Which of 16 crystals of three elements comes to a minimum direct gap of 0.571 eV, give or take 0.080 eV? To find out, rev-vdW-DF2 calculations in VASP are run for one candidate at a time. Earlier calculations have already provided the volume per atom of every candidate, summarised in the table that follows.

```
candidate         volume per atom (Å³)
WBr2O2 (Pmma)                    25.00
W2TeSe3 (P3m1)                   21.74
Pb4SeS3 (Imm2)                   26.67
BaSnO2 (Pma2)                    19.74
BiBrO (P4/nmm)                   21.19
GaIn3Se4 (P3m1)                  28.75
MgSn3O4 (R3m)                    17.45
GaSeBr7 (Pc)                     33.45
GaInSe2 (P6_3mc)                 27.43
Hg2ICl (I4mm)                    31.96
SnPSe3 (C2/m)                    28.35
MgSnO2 (P2_1/m)                  16.18
Pb2AsI (Amm2)                    32.98
ZnHgSe2 (P-3m1)                  26.16
GaH2N (P3m1)                     10.43
MgIn2S4 (P6_3mc)                 23.76
```

Earlier results for crystals of three elements point to a tendency for the minimum direct gap to be smaller when the volume per atom is larger, and the search makes use of this. Starting with MgSn3O4, the calculation gives 1.401 eV. As the result is too high, the search moves to a larger volume per atom and takes MgIn2S4 (23.76 Å³), which comes out at 0.551 eV. The result lies within the allowed deviation from the target, and this crystal ends the search.